## Search over biaxial strain in the (0001) plane for a chosen lattice thermal conductivity at 300 K of Al2O3 (R-3c)

I want the biaxial strain in the (0001) plane at which Al2O3 (R-3c) has a lattice thermal conductivity at 300 K of 22.6 W/(m K), to within 0.5 W/(m K). The runs are PET-MAD-S 1.6 calculations in UPET. My calculations are restricted to 0, +0.8, +1.6 and +2.4 %, so the answer has to come from those runs.

First run at 0 %: 32.0 W/(m K).

With the first run at an end of the range and its value too high, only settings on one side remain. I tried +1.6 % and got 25.5 W/(m K).

A straight line through the last two runs reaches the target at about +2.31 %. The nearest available setting is +2.4 %, which gives 22.7 W/(m K).

That is inside the tolerance, and I need no further runs.